We searched among 12 crystals that contain vanadium for one with a density of 9.875 g/cm³, within 0.200 g/cm³, calculating the density of one candidate at a time with PW91 in GPAW.

The known mean atomic mass of each candidate is given below.

| candidate | structure | mean atomic mass (u) |
|---|---|---|
| V2Co2SiSn | P-4m2 | 61.09 |
| VF2 | rutile | 29.65 |
| VCr3Si4 | R3 | 39.91 |
| VCoSi | half-Heusler | 45.99 |
| VPb3 | Pm-3n | 168.14 |
| VNi2Si | Pmm2 | 49.10 |
| VGe3 | Pm-3n | 67.21 |
| ZrVC2 | R-3m | 41.55 |
| Zr3VC4 | Pm-3m | 46.58 |
| VSi3 | Pm-3n | 33.80 |
| TiV2Si6 | C222 | 35.36 |
| VAl3 | I4/mmm | 32.97 |

The choice was guided by earlier results for crystals that contain vanadium: among them, a higher mean atomic mass mostly came with a higher density.

We began with VCoSi and obtained 5.735 g/cm³. Since the value was below the target, the search moved to a higher mean atomic mass with VGe3, at 67.21 u, which gave 6.703 g/cm³. The value lay below the target, so the search moved to a higher mean atomic mass. For VPb3, with 168.14 u, the calculation gave 10.215 g/cm³. After three runs, the search was stopped. The results gathered and the guiding rule placed the mean atomic mass of the wanted crystal between 67.21 u and 168.14 u, but no remaining candidate had a value there. Of the crystals computed, VPb3 came closest, with 10.215 g/cm³.